At what pressure does the lattice parameter a of ZnCdH2F2 (Cmmm) come to 5.7010 Å, within a tolerance of 0.0200 Å? This is settled by calculations at the PBEsol level in GPAW. Calculations are, however, available only at 0, 5, 10 and 15 GPa, so the answer must be drawn from these settings alone.

The first run, at 0 GPa, gives 5.9825 Å. Because pressure usually shortens the lattice parameters, a value that is too high indicates which side of the range to explore. The next run, at 10 GPa, yields 5.6963 Å. This agrees with the target of 5.7010 Å to within the tolerance, and the search ends after two runs. An interpolation between the calculated points puts the exact value of 5.7010 Å at roughly 9.84 GPa.